# Screening films with (100) faces for a target electron affinity

Among 11 films with (100) faces, one with an electron affinity of 4.74 eV to within 0.05 eV is sought. Candidates are calculated one after another, using LDA in PySCF 2.15.1. The calculations used structures previously relaxed with r2SCAN. For each candidate, the band gap from earlier calculations is given in the following table.

```
candidate	crystal structure	film	band gap (eV)
Cd2SeS(100)	P4/nmm	4.0 Å	0.8
Si3Sn(100)	Pmn2_1	4.0 Å, H-capped	2.0
B3Sb2As(100)	Imm2	7.2 Å	0.4
Ag3PSe4(100)	Pmn2_1	15.7 Å	0.7
Pb5SeS4(100)	C2/m	18.5 Å	0.5
SnPb2Se3(100)	I4/mmm	4.3 Å	1.2
Al5As3P2(100)	I-4m2	5.9 Å	0.3
Ag2S(100)	P4_32_12	8.9 Å	0.8
Pb7SeS6(100)	C2/m	8.6 Å	0.6
Pb2SeS(100)	P4/nmm	4.2 Å	1.5
ZrBN2Cl(100)	I-4m2	5.9 Å	1.7
```

Earlier results show that for films with (100) faces the electron affinity is mostly smaller when the band gap is larger. The choice of candidates follows this trend.

For the first candidate, Si3Sn(100), the electron affinity comes out as 3.06 eV.

Since the value falls short of the target, the search moves to a smaller band gap and takes Pb7SeS6(100) (0.6 eV). Its result is 4.37 eV.

This is below the target, so a crystal with a smaller band gap is taken next: Al5As3P2(100), with a band gap of 0.3 eV. It gives 5.17 eV.

Joining the two latest results by a straight line gives a band gap of roughly 0.5 eV for the target. Among those left, Pb5SeS4(100), with 0.5 eV, lies nearest. Its result is 4.23 eV.

The last two results, taken on a straight line, reach the target at a band gap of approximately 0.4 eV. The candidate closest to this value is B3Sb2As(100) (0.4 eV), for which the result is 4.77 eV.

This meets the target within the tolerance, and the crystal sought is thus identified.